Identifying a crystal with a given minimum direct gap among crystals of three elements

To determine which of 11 crystals of three elements has a minimum direct gap of 2.685 eV (tolerance 0.090 eV), successive PW91 calculations were performed in FLEUR, one candidate at a time. The geometries were taken from earlier relaxations performed with PBE. For each candidate the mean atomic mass is already available, and the values are listed below.

```
candidate                  mean atomic mass (u)
GaAgO2 (P6_3/mmc)                          52.4
Ag2SiF6 (Fm-3m)                            39.8
HfSn3O8 (R-3)                              55.2
Pb2SeS (R-3m)                             131.4
Li2CeAs2 (P-3m1)                           60.8
ScIn3O6 (R3)                               48.5
HfGe3O8 (C2/m)                             43.7
NaLaO2 (I4_1/amd)                          48.5
ScInN2 (P-4m2)                             46.9
Pb2TeS (P4/mmm)                           143.5
GeSnO3 (cubic perovskite)                  47.9
```

For crystals of three elements, previous calculations indicate that those with a higher mean atomic mass mostly have a smaller minimum direct gap, and the next candidate was chosen on this basis. The initial candidate was ScIn3O6, whose minimum direct gap came out at 2.150 eV. To raise the value, a candidate with a lower mean atomic mass was selected. HfGe3O8, with 43.7 u, gave 1.629 eV. Against expectation, HfGe3O8 took the value further from the target. The mean atomic mass therefore does not determine the outcome on its own, and the search proceeded. With the result below the target, the search moved to Ag2SiF6, whose mean atomic mass is lower at 39.8 u, and obtained 2.703 eV. This crystal thus satisfies the target of 2.685 eV and concludes the search.